Among 14 palladium-doped crystals, one with a substitution energy of 4.58 eV, within 0.40 eV, was sought. The substitution energy was calculated for one candidate at a time with the unnamed code at the r2SCAN level.

The table below gives the distance to the site's neighbours of each candidate, as obtained in earlier calculations.

<table>
<tr><th>candidate</th><th>crystal structure</th><th>defect</th><th>mean distance to neighbours (Å)</th></tr>
<tr><td>AgAu3</td><td>Cu3Au type</td><td>Pd-doped, cell of 32 atoms</td><td>2.89</td></tr>
<tr><td>ZrO2</td><td>P4_2/nmc</td><td>Pd-doped, cell of 48 atoms</td><td>2.02</td></tr>
<tr><td>BaCu2As2</td><td>I4/mmm</td><td>Pd-doped, cell of 25 atoms</td><td>2.50</td></tr>
<tr><td>SrCuAs</td><td>P6_3/mmc</td><td>Pd-doped, cell of 24 atoms</td><td>2.52</td></tr>
<tr><td>Al4NiRu3</td><td>Im-3m</td><td>Pd-doped, cell of 32 atoms</td><td>2.61</td></tr>
<tr><td>TiCo2</td><td>cubic Laves</td><td>Pd-doped, cell of 24 atoms</td><td>2.43</td></tr>
<tr><td>PtSi</td><td>Pnma</td><td>Pd-doped, cell of 32 atoms</td><td>2.67</td></tr>
<tr><td>ZrAg</td><td>P4/nmm</td><td>Pd-doped, cell of 32 atoms</td><td>3.11</td></tr>
<tr><td>CaF2</td><td>fluorite</td><td>Pd-doped, cell of 24 atoms</td><td>2.35</td></tr>
<tr><td>LaAlO3</td><td>R-3c</td><td>Pd-doped, cell of 40 atoms</td><td>2.05</td></tr>
<tr><td>In2O3</td><td>R-3c</td><td>Pd-doped, cell of 30 atoms</td><td>2.13</td></tr>
<tr><td>LiNbO3</td><td>R3c</td><td>Pd-doped, cell of 70 atoms</td><td>2.31</td></tr>
<tr><td>MgCu2GeTe4</td><td>I-42m</td><td>Pd-doped, cell of 32 atoms</td><td>2.63</td></tr>
<tr><td>AlCu3Ag3Sn</td><td>Pm</td><td>Pd-doped, cell of 32 atoms</td><td>2.84</td></tr>
</table>

Among palladium-doped crystals, a larger distance to the site's neighbours has mostly been found together with a lower substitution energy in earlier results. The choice of the next candidate is guided by this.

1. For Pd-doped TiCo2, calculated first, the result was 0.25 eV.
2. Since the last result was too low, a candidate with a smaller distance to the site's neighbours was taken. For Pd-doped In2O3 (2.13 Å), 4.32 eV was obtained.

This crystal meets the tolerance and is recorded as the result of the search, which required two runs.